We search 8 crystals that contain arsenic for a density of states near the Fermi level of 0.361 states/eV per atom, within 0.020 states/eV per atom, calculating one candidate after another with PW91 as implemented in FLEUR. The structures used here come from a prior relaxation with r2SCAN. For guidance, the table below gives the known mean atomic mass of every candidate.

| candidate | structure | mean atomic mass (u) |
|---|---|---|
| Nb2AsC | P6_3/mmc | 68.19 |
| AgAsSe2 | R-3m | 85.18 |
| AlGaAsN | Pmm2 | 46.41 |
| Ta3As5 | P4/mmm | 114.68 |
| LaRh2As2 | P4/nmm | 98.91 |
| Al4Sb3As | Cmmm | 68.52 |
| Nb2GeAs | P6_3/mmc | 83.34 |
| GaPt6As | P4/mmm | 164.39 |

Earlier results for crystals that contain arsenic show that those with a higher mean atomic mass mostly have a higher density of states near the Fermi level, which helps guide the choice here.

We begin with LaRh2As2, whose density of states near the Fermi level comes out as 0.682 states/eV per atom. With the result above the target, we try AlGaAsN, whose mean atomic mass of 46.41 u is lower. Its result is 0.121 states/eV per atom. From a linear estimate based on the last two results, the target lies at a mean atomic mass of about 68.87 u. Among those left, Al4Sb3As is nearest (68.52 u) and gives 0.460 states/eV per atom. A linear estimate from the last two results points to a mean atomic mass near 62.06 u. The nearest remaining candidate is Nb2AsC, at 68.19 u, which yields 0.357 states/eV per atom. That makes it the crystal the search was after, and it ends after four runs.